# The density of crystals that contain boron: looking for a match

Among 11 crystals that contain boron, the search is for a crystal with a density of 3.911 g/cm³, allowing 0.200 g/cm³. Each candidate's density is computed in turn with PBE in VASP 6.6.1.

The table below gives the known mean atomic mass of every candidate.

| candidate | structure | mean atomic mass (u) |
|---|---|---|
| InB3 | R-3 | 36.81 |
| B3As4 | I-43d | 47.45 |
| Li2B | I4/mcm | 8.23 |
| Al3B2As | P4mm | 29.58 |
| Ga4BAs3 | R3m | 64.31 |
| LiBH3 | Cm | 4.15 |
| BP | NiAs type | 20.89 |
| B3C2 | P-6m2 | 11.29 |
| Sc3BP2 | P6/mmm | 34.60 |
| CaB6 | Pm-3m | 14.99 |
| GaBSb2 | Pmn2_1 | 81.01 |

Among crystals that contain boron, previous calculations indicate that a higher mean atomic mass usually goes with a higher density. This trend informs which candidate to examine next.

1. The first calculation, for GaBSb2, yields 5.707 g/cm³.
2. The last result lies above the target, which points to a crystal with a lower mean atomic mass. B3As4, at 47.45 u, produces 5.050 g/cm³.
3. The result exceeds the target, and the search turns to a lower mean atomic mass. The choice is Sc3BP2, at 34.60 u, which yields 2.631 g/cm³.
4. A linear estimate from the last two results gives a mean atomic mass of about 41.40 u. InB3 is nearest among those left. Its mean atomic mass is 36.81 u, and it gives 4.430 g/cm³.

No crystal emerged from this search. According to the results and the rule that steered it, the crystal in question ought to have a mean atomic mass of between 34.60 u and 36.81 u, but none of the candidates still untried lies there. The nearest value, 4.430 g/cm³, belonged to InB3.